The aim is to establish, by PBEsol calculations in Quantum ESPRESSO, the pressure at which the lattice parameter a of Ni3Cu3Sn2 (R3m) equals 4.1450 Å to within 0.0020 Å. Only the settings 0, 1.5, 3, 4.5 and 6 GPa are available for calculation.

We began at 0 GPa, which gives 4.1923 Å. The result stands too high, and pressure usually shortens the lattice parameters. On that basis 1.5 GPa is chosen next and gives 4.1793 Å.

On a linear estimate the target lies at roughly 5.5 GPa, so the next run was at 6 GPa. It gives 4.1448 Å. The value falls within tolerance, which concludes the search after three runs.